Screening crystals of space group Pmm2 that contain arsenic by minimum direct gap

This search goes through 11 crystals of space group Pmm2 that contain arsenic, calculating one minimum direct gap at a time with HSE06@PBE in GPAW, until one comes within 0.05 eV of 0.87 eV. Before these calculations, the structures had been relaxed with another method, r2SCAN. Before the search begins, the mean atomic mass is known for every candidate. The table lists these values.

| candidate | mean atomic mass (u) |
|---|---|
| Al4As3P | 45.46 |
| Al3InAs2P2 | 50.94 |
| Al3Ga3Sb4As2 | 77.25 |
| AlGaAsP | 50.65 |
| AlGa5As4P2 | 61.44 |
| Al5GaAs6 | 54.51 |
| AlInAsP | 61.92 |
| Al3In3Sb5As | 92.43 |
| AlInSbAs | 84.62 |
| Al3Ga3As2P4 | 46.99 |
| AlGa3Sb2As2 | 78.69 |

For crystals of space group Pmm2 that contain arsenic, a higher mean atomic mass has mostly gone together with a smaller minimum direct gap in earlier results, and this helps us decide which candidate to try.

The search starts with Al3Ga3As2P4, which gives 2.20 eV. That is too high. Moving to a higher mean atomic mass, we take AlInSbAs, whose mean atomic mass is 84.62 u. Its result is 0.71 eV. The linear estimate from the last two results is a mean atomic mass of about 80.58 u. The closest remaining candidate is AlGa3Sb2As2, with 78.69 u, and it yields 0.85 eV. This result meets the tolerance, so this crystal is the one we wanted.